Which of 10 crystals of space group P-6m2 has a density of states near the Fermi level of 0.309 states/eV per atom, within 0.020 states/eV per atom? The candidates were calculated one at a time with SCAN in VASP 6.6.1 to answer this. The calculations start from structures that had already been relaxed with r2SCAN.

Known values of the mean atomic mass for all candidates are collected in the following table.

```
candidate   mean atomic mass (u)
HfAlWC                    100.33
Na4SrCS                    31.95
Ga2CdSnO6                  46.66
Pt4GePb                   176.69
TaPt4Ge                   172.32
W2Mo3N5                    72.56
Cd3Ge3B2C2                 60.08
In2CdSnO6                  55.68
NbMoN2                     54.22
Al2CdSnO6                  38.11
```

For crystals of space group P-6m2, previous results indicate that the density of states near the Fermi level is mostly higher when the mean atomic mass is higher, and the search made use of this.

1. The search begins with Pt4GePb, which gives a density of states near the Fermi level of 0.575 states/eV per atom.
2. Since the result lies above the target, the next candidate has a lower mean atomic mass. It is HfAlWC, at 100.33 u, and it gives 0.533 states/eV per atom.
3. The value is too high, which points to a crystal with a lower mean atomic mass, and Ga2CdSnO6, whose mean atomic mass is 46.66 u, yields 0.097 states/eV per atom.
4. The two most recent results, joined by a straight line, point to a mean atomic mass near 72.76 u, and W2Mo3N5, with 72.56 u the closest of those left, gives 0.579 states/eV per atom.
5. Drawing a straight line through the last two points gives a mean atomic mass of roughly 58.05 u for the target, and the nearest remaining candidate, Cd3Ge3B2C2 (60.08 u), yields 0.321 states/eV per atom.

The value is close enough to 0.309 states/eV per atom to identify this crystal as the one sought, after five runs.